# Screening crystals that contain lithium for a given density

Sought: a crystal among 11 crystals that contain lithium with a density of 3.362 g/cm³, to within 0.100 g/cm³. Calculations use r2SCAN in GPAW 26.7.0, one candidate after another. Known for all candidates is the mean atomic mass, listed here:

| candidate | structure | mean atomic mass (u) |
|---|---|---|
| Li4Se3S | P3m1 | 37.09 |
| Li2BrCl | P3m1 | 32.31 |
| LiMg | P4/mmm | 15.62 |
| Li2GaPd | F-43m | 47.51 |
| SrLi4Te2Br2 | P4/mmm | 58.93 |
| LiAgTe | half-Heusler | 80.80 |
| Li2Sn5 | P4/mbm | 86.78 |
| Li2CdGeTe4 | I-42m | 88.66 |
| RbLi2Sb | Heusler | 55.28 |
| LiInSe2 | I-42d | 69.93 |
| Ca2LiIn | Heusler | 50.48 |

Earlier results for crystals that contain lithium show that those with a higher mean atomic mass mostly have a higher density, and this guides the choice.

First up is Li2GaPd, with a result of 5.682 g/cm³.

That is too high, so a crystal with a lower mean atomic mass comes next: LiMg, with 15.62 u. It gives 1.275 g/cm³.

By a straight line through the last two results, the target lies at a mean atomic mass of roughly 30.72 u. Next is Li2BrCl (32.31 u), with a result of 2.339 g/cm³.

The value falls short, so the next candidate has a higher mean atomic mass: Li4Se3S (37.09 u), giving 3.273 g/cm³.

It is therefore the crystal that was sought, and no further candidates need checking.